The search looks among 11 crystals of space group P4mm for one with a density of 3.1 g/cm³, within 0.1 g/cm³. Each candidate is calculated in turn with PBE in the unnamed plane-wave code. For all candidates, the mean atomic mass is known in advance. The values are as follows.

| candidate | mean atomic mass (u) |
|---|---|
| Al3NiSi | 34 |
| ScGa3N2 | 47 |
| BiAsSe | 121 |
| SnBi3O | 152 |
| CsPbCl3 | 89 |
| K3Cd2Os | 89 |
| YGa3Te | 85 |
| MgCd3O | 76 |
| Zr2Zn2N3 | 51 |
| Al5H | 23 |
| GeSn2O3 | 60 |

Earlier results for crystals of space group P4mm show that those with a higher mean atomic mass mostly have a higher density. This trend guided the choice of candidates.

The search begins with GeSn2O3, which gives 5.6 g/cm³. The result is above the target. So the next candidate has a lower mean atomic mass: Al5H, at 23 u. It gives 2.2 g/cm³. A straight line through the last two results puts the target at a mean atomic mass of about 33 u. Of the remaining candidates, Al3NiSi comes nearest, with 34 u. It gives 3.1 g/cm³. At 3.1 g/cm³, Al3NiSi meets the target of 3.1 g/cm³. This took three runs in all.